Among 14 crystals of two elements, one with a longitudinal speed of sound of 5.584 km/s, within 0.090 km/s, was sought. Each candidate was calculated in turn with PET-OMAD-S in UPET 0.3.1.

For each candidate the mean nearest-neighbour distance was known from earlier calculations, as listed in the following table.

```
candidate   structure  mean nearest-neighbour distance (Å)
SrPd             Cmcm                                2.942
SiC            P6_3mc                                1.886
W2Mo5            C2/m                                2.712
MgAu3      Cu3Au type                                2.874
LaCl3          P6_3/m                                2.959
BaAl4            Fmmm                                2.837
AlCl3            R-3c                                2.336
W3Mo            Fm-3m                                2.727
CdO          wurtzite                                2.186
Sb3Se8            R-3                                2.598
PdTe2       CdI2 type                                2.712
TaSi             Cmmm                                2.578
RhSb3            Im-3                                2.611
SrCa5            C2/m                                3.880
```

The candidates were ordered using earlier results for crystals of two elements: in those, a larger mean nearest-neighbour distance mostly meant a lower longitudinal speed of sound.

1. The search began with PdTe2, which gave 3.664 km/s.
2. This was too low, so a crystal with a smaller mean nearest-neighbour distance came next: AlCl3, whose mean nearest-neighbour distance was 2.336 Å. It gave 5.587 km/s.

This was the crystal that was sought, and the search stopped after two runs.